Matching a required effective hole mass within a set of crystals that contain silicon

Among 10 crystals that contain silicon, a crystal with an effective hole mass of 1.77 mₑ, within 0.06 mₑ, was sought. Candidates were calculated one after another using PBE in the unnamed plane-wave code.

The following values of band gap, one per candidate, came from earlier calculations.

| candidate | structure | band gap (eV) |
|---|---|---|
| Si9Ge5 | R3m | 0.4 |
| Hf2SiGeO8 | Cmmm | 1.5 |
| Hf2SiSnO8 | Imm2 | 2.4 |
| Mg2Zn2Si4P5N3 | P1 | 1.1 |
| SiGe2SnO8 | P2/m | 1.4 |
| TiSiO4 | P-42_1m | 1.6 |
| MgZnSi4O10 | Amm2 | 3.7 |
| Si3PbO8 | Cmmm | 1.5 |
| Si4GeC5 | P3m1 | 1.5 |
| TiSi2C3 | I-4m2 | 0.9 |

Earlier results for crystals that contain silicon showed that those with a larger band gap mostly had a larger effective hole mass. This guided the choice of candidates.

Mg2Zn2Si4P5N3 was calculated first and gave 0.79 mₑ. To bring the value up toward the target, Hf2SiSnO8 was taken next for its larger band gap of 2.4 eV. The result was 1.74 mₑ. This crystal was within the tolerance of the target, and the search ended after two runs.